Task: find the pressure at which Si5Ge (I-4m2) has a density of 2.954 g/cm³, give or take 0.006 g/cm³. Each run uses PET-OMAD-S in UPET. Bear in mind that the runs are limited to 0, 1, 2 and 4 GPa.

We start at 0 GPa. The result is 2.889 g/cm³. The result so far is too low. Physics gives a guide here: pressure raises the density. Following it, we choose 2 GPa and obtain 2.955 g/cm³. This meets the target of 2.954 g/cm³. We stop here. To hit 2.954 g/cm³ exactly, one would need about 1.97 GPa, by interpolation between the runs.